Finding the strain along [1-100] under uniaxial stress at which Al3Ga5N8 (P3m1) reaches a target volume per atom

At which strain along [1-100] under uniaxial stress does the volume per atom of Al3Ga5N8 (P3m1) reach 10.988 Å³, within 0.006 Å³? This question is answered by calculations with PET-MAD-S 1.6 in UPET. Each run must use one of the following settings: -1, -0.5, 0, +0.5 and +1 %.

At +0.5 %, the calculation yields 11.049 Å³.

The value obtained so far is too high. Since stretching a crystal usually gives it more volume, the next run uses −0.5 %, which gives 10.991 Å³.

This agrees with the target of 10.988 Å³ within the tolerance, which concludes the search after two runs.